# Searching crystals that contain chlorine for a wanted formation energy

Our candidates are 12 crystals that contain chlorine. The goal is a formation energy of -2.04 eV/atom, within 0.08 eV/atom. Each calculation uses PBEsol in VASP and covers one crystal. We already know the mean nearest-neighbour distance of each candidate from earlier calculations:

```json
[
  {"candidate": "SnPbNCl", "structure": "R3m", "mean nearest-neighbour distance (Å)": 2.5954},
  {"candidate": "Cs2PdBr3Cl", "structure": "Amm2", "mean nearest-neighbour distance (Å)": 2.7038},
  {"candidate": "KAuCl2", "structure": "Amm2", "mean nearest-neighbour distance (Å)": 2.6802},
  {"candidate": "SnPbBiSbCl2O4", "structure": "Cm", "mean nearest-neighbour distance (Å)": 2.3979},
  {"candidate": "Li2CuCl3", "structure": "P-3m1", "mean nearest-neighbour distance (Å)": 2.5170},
  {"candidate": "Pt2NCl", "structure": "P-4m2", "mean nearest-neighbour distance (Å)": 2.1212},
  {"candidate": "KClO4", "structure": "P4_2/nmc", "mean nearest-neighbour distance (Å)": 1.7008},
  {"candidate": "Cs2SnBr2Cl4", "structure": "I4/mmm", "mean nearest-neighbour distance (Å)": 2.7687},
  {"candidate": "Cs3LuBr3Cl3", "structure": "R3m", "mean nearest-neighbour distance (Å)": 2.8791},
  {"candidate": "LiCuAsCl", "structure": "Pmmn", "mean nearest-neighbour distance (Å)": 2.3615},
  {"candidate": "CsBr2Cl", "structure": "P4/mmm", "mean nearest-neighbour distance (Å)": 2.7469},
  {"candidate": "Cs2NaLaBr4Cl2", "structure": "I4/mmm", "mean nearest-neighbour distance (Å)": 3.0209}
]
```

To choose, we use what earlier results show for crystals that contain chlorine. Those with a larger mean nearest-neighbour distance mostly have a lower formation energy. First candidate: Pt2NCl. Its formation energy is 0.29 eV/atom. This is too high, so we go to a crystal with a larger mean nearest-neighbour distance. That is Cs2NaLaBr4Cl2, with 3.0209 Å. Its result is -2.05 eV/atom. It meets the target within the tolerance. We have found our crystal.